Tuning SiO2 (P6_222) to a wanted mean nearest-neighbour distance by varying the biaxial strain in the (0001) plane

At what biaxial strain in the (0001) plane does SiO2 (P6_222) reach a mean nearest-neighbour distance of 1.612 Å, to within 0.001 Å? Calculations with PBEsol in Quantum ESPRESSO can settle this. The settings available are -2, -1, 0, +1 and +2 %. No other values can be run.

The run at +1 % is the starting point, and it yields 1.619 Å.
At this point the result is too high. The physics helps here: stretching a crystal usually moves its atoms apart. So 0 % is the sensible next step, and it returns 1.617 Å.
A linear estimate from the last two runs says about -2.5 %. So the next run is at -2 %, the nearest available, giving 1.612 Å.
The result is within the tolerance around the target, which ends the search after three runs.